Which of 12 crystals of two elements has a mean nearest-neighbour distance of 2.0740 Å, within 0.0400 Å? We calculate the mean nearest-neighbour distance with PBEsol in Quantum ESPRESSO, one candidate after another. The table below lists the known mean atomic mass of every candidate.

```
candidate,structure,mean atomic mass (u)
PdIr,P4/mmm,149
FeSi,CsCl type,42
V3Sb7,Im-3m,101
ZrAl,P4/mmm,59
BeS,wurtzite,21
MnFe,R-3m,55
NbO2,Pbca,42
TlCl,Cmcm,120
GePb,zinc blende,140
Y2C,R-3m,63
CrO2,P4_2/mnm,28
KN3,P4/mmm,20
```

Earlier results for crystals of two elements show that those with a higher mean atomic mass mostly have a larger mean nearest-neighbour distance. This guides the choice of candidates.

Our first calculation, for GePb, gives a mean nearest-neighbour distance of 2.7367 Å. This is too high, so we turn to a crystal with a lower mean atomic mass: Y2C, with 63 u, which gives 2.4521 Å. Since the result is too high, the next candidate has a lower mean atomic mass. We choose BeS (21 u) and obtain 2.0931 Å. The result matches the target within the tolerance, which identifies this crystal as the one sought.